Minimum direct gap of VCu3S4 (P-43m) as a function of strain along [001] under uniaxial stress

For VCu3S4 (P-43m), the question is which strain along [001] under uniaxial stress gives a minimum direct gap of 1.45 eV within 0.01 eV. Each run is an MS-B86bl calculation in VASP 6.6.1. The entries for this crystal cover 0, +1.2, +2.4 and +3.6 % and no other settings.

Starting at 0 %, the run gives 1.53 eV. A value above the target at the end of the range leaves only one direction open. The run with +2.4 % comes next and gives 1.45 eV. This value is close enough to 1.45 eV, so no further runs are needed. Total: two runs.